**The Young's modulus of crystals of space group I4mm and a search for a chosen value**

We are looking for a crystal among 15 crystals of space group I4mm whose Young's modulus is 162 GPa to within 10 GPa. The Young's modulus is calculated for one candidate after another, using MACE-MPA-0 in MACE. We begin with what earlier calculations tell us: the volume per atom of every candidate, shown in the table below.

| candidate | volume per atom (Å³) |
|---|---|
| CoPdPt2Si2Ge2 | 14.5 |
| SmNiPtSi2 | 16.7 |
| TiAlCo | 13.9 |
| Ca4SbPO | 24.5 |
| Ni4SiGe3 | 12.8 |
| Fe2CoNi2 | 11.4 |
| Ca4AsPO | 22.8 |
| LaCo2SiGe | 16.6 |
| BaFe2SbP | 20.3 |
| Hf2TiC2N | 11.5 |
| CoPdPt | 14.2 |
| Zn2FeRu3Si2 | 13.0 |
| BaFe2BiP | 21.3 |
| Ca4BiPO | 25.1 |
| WSiGe | 14.4 |

To choose among the candidates, we relied on a trend seen in earlier results for crystals of space group I4mm: a larger volume per atom mostly goes with a lower Young's modulus. The calculation for BaFe2SbP, the first candidate, gives 113 GPa. Since we are below the target, we look for a smaller volume per atom. For SmNiPtSi2 it is 16.7 Å³, and the result is 96 GPa. Against the rule of thumb, SmNiPtSi2 takes us further from the target. The volume per atom is clearly not the whole story, but the search goes on. We need to bring the value up, so the next crystal should have a smaller volume per atom. We pick TiAlCo (13.9 Å³) and get 140 GPa. A linear estimate from the last two results points to a volume per atom of roughly 12.5 Å³. Among the crystals not yet calculated, Ni4SiGe3 is nearest at 12.8 Å³, and we obtain 117 GPa. The result for Ni4SiGe3 moved away from the target, against the rule of thumb. So the volume per atom is not all that counts, and we continue the search. Since we are below the target, we look for a smaller volume per atom. For Fe2CoNi2 it is 11.4 Å³, and the result is 170 GPa. With this result the crystal meets the requirement, and the search stops.